### Finding a crystal of the right band gap among crystals with the wurtzite structure

The question is which of 8 crystals with the wurtzite structure has a band gap of 5.14 eV to within 0.20 eV. The band gap is obtained candidate by candidate from HSE06 calculations in the unnamed code. The calculations use crystal structures that had already been relaxed with another method, PBEsol.

The table below gives the mean atomic mass of each candidate, which is already known.

<table>
<tr><th>candidate</th><th>mean atomic mass (u)</th></tr>
<tr><td>BN</td><td>12</td></tr>
<tr><td>GaAs</td><td>72</td></tr>
<tr><td>GaN</td><td>42</td></tr>
<tr><td>GeTe</td><td>100</td></tr>
<tr><td>InAs</td><td>95</td></tr>
<tr><td>CdS</td><td>72</td></tr>
<tr><td>AlN</td><td>20</td></tr>
<tr><td>InN</td><td>64</td></tr>
</table>

Within crystals with the wurtzite structure, those with a higher mean atomic mass have in earlier results mostly shown a smaller band gap, so the mean atomic mass serves as a guide when choosing among the candidates.

We start with InAs and obtain a band gap of 0.50 eV. As this falls short, the next choice is AlN, whose mean atomic mass of 20 u is lower, and its result is 5.54 eV. Since the result is above the target, we turn to a crystal with a higher mean atomic mass, namely GaN (42 u). It gives 3.20 eV. After three runs, the search stops without finding the crystal it was meant to find. The rule behind the search and the values obtained so far place the wanted mean atomic mass between 20 u and 42 u, but no remaining candidate has a mean atomic mass in that range. Of the crystals computed, AlN came closest, with 5.54 eV.